Problem: find the strain along [110] under uniaxial stress for which the Fermi velocity of HfCo2Si (P4/mmm) is 3.006 ×10⁵ m/s, within 0.007 ×10⁵ m/s. Method: calculations with PBEsol, carried out in VASP. Keep in mind that the crystal can be computed at -1, -0.5, 0, +0.5 and +1 % only.

Starting at 0 %, we obtain 2.942 ×10⁵ m/s. Since the result is too low and one point alone does not give a direction, a second run follows at -1 %. The result is 3.008 ×10⁵ m/s. That result is close enough to 3.006 ×10⁵ m/s, and the search stops after two runs. Interpolated between the runs, the value would equal 3.006 ×10⁵ m/s at about -0.970 %.